Using SevenNet with SevenNet-0, the mean nearest-neighbour distance is calculated for candidates from 13 crystals of two elements, one at a time, until one reaches 2.4701 Å within 0.0400 Å. The search is guided by the mean atomic mass, which is already known for all candidates:

```
candidate	mean atomic mass (u)
Si7Sn3 (Imm2)	55.3
Sc2O3 (R-3)	27.6
LuAg2 (I4/mmm)	130.2
Bi2O3 (R-3c)	93.2
GeO2 (P4_2/mnm)	34.9
GeO2 (Pbcn)	34.9
TiCu (CsCl type)	55.7
FeSb (P6/mmm)	88.8
Zr2Cu (I4/mmm)	82.0
Ge5Sn3 (R3)	89.9
LuPd3 (Cu3Au type)	123.6
Ni3Cu (Cu3Au type)	59.9
Zr2Mo (Fmmm)	92.8
```

Earlier results for crystals of two elements show that those with a higher mean atomic mass mostly have a larger mean nearest-neighbour distance, and this guides the choice of candidates.

The search starts with LuAg2, which gives 3.0198 Å.

This is too high, so a crystal with a lower mean atomic mass comes next: Zr2Cu, whose mean atomic mass is 82.0 u. It gives 2.8733 Å.

With the value above the target, a candidate with a lower mean atomic mass is needed, and Si7Sn3 (55.3 u) gives 2.4359 Å.

That matches the target of 2.4701 Å to within tolerance, so this crystal is the one sought, found after three runs.